The aim is to find the pressure at which the minimum direct gap of SiO2 (P3_121) reaches 6.62 eV, within 0.03 eV. This is determined from PBE calculations in CP2K 2026.2. The available settings are limited to 0, 5, 10 and 20 GPa.

The search begins at 0 GPa, which gives 5.98 eV.

Starting from an extreme setting gave a value that is too low. That leaves settings on one side only, and the next run, with 5 GPa, gives 6.21 eV.

The linear estimate from the last two runs is about 13.9 GPa. The closest setting that can be run is 10 GPa, and it gives 6.36 eV.

A linear estimate based on the last two runs gives roughly 18.7 GPa. The next run uses 20 GPa, nearest to that, and yields 6.62 eV.

With this result the target of 6.62 eV is met within the tolerance, after four runs in total.